### Choice of biaxial strain in its plane for a target band gap of GaTe (single layer)

The aim is to find the biaxial strain in its plane at which the band gap of GaTe (single layer) reaches 1.41 eV, within 0.01 eV. Calculations with PBE in ABINIT are used. Structural relaxation preceded these calculations and was done with PBEsol. Only the settings -1, 0, +1 and +2 % are accessible to the calculations.

The run at 0 % comes first and gives 1.55 eV. This is too high, and one run does not show which way to go. A second run at +2 % gives 1.42 eV. This lies within the tolerance, and the search is complete.